This search goes through 9 crystals that contain palladium looking for a volume per atom of 13.978 Å³, within 0.200 Å³. We run PBE in VASP 6.6.1 on one candidate at a time. The mean atomic mass is already known for every candidate and is listed below.

| candidate | structure | mean atomic mass (u) |
|---|---|---|
| HfPdWSi | Pmmm | 124 |
| Hg2PdPt | C2/m | 176 |
| TiPdRu2Si2 | P-6m2 | 69 |
| Co2Ni2CuPd3 | Pmm2 | 77 |
| Pd2PtWSi4 | Pm | 88 |
| Nd6Mg4Co12Pd | Im-3m | 77 |
| PdRuOs4 | Cmme | 161 |
| Au5PdSn6 | P-3m1 | 150 |
| PdPtSi2 | P2_1/m | 89 |

Among crystals that contain palladium, a higher mean atomic mass has mostly gone with a larger volume per atom in earlier results, so that is our guide here. First up is PdRuOs4, with a volume per atom of 14.866 Å³. That is too high, so we moved to a crystal with a lower mean atomic mass: HfPdWSi, at 124 u. It gives 16.096 Å³. With HfPdWSi, the value went the wrong way. So the mean atomic mass is only part of the picture, and we continue. To bring the value down to the target, we chose a crystal with a lower mean atomic mass, namely PdPtSi2 at 89 u. The result is 15.222 Å³. To bring the value down to the target, we chose a crystal with a lower mean atomic mass, namely TiPdRu2Si2 at 69 u. The result is 14.084 Å³. So this is the crystal we were looking for, and the search ends after four runs.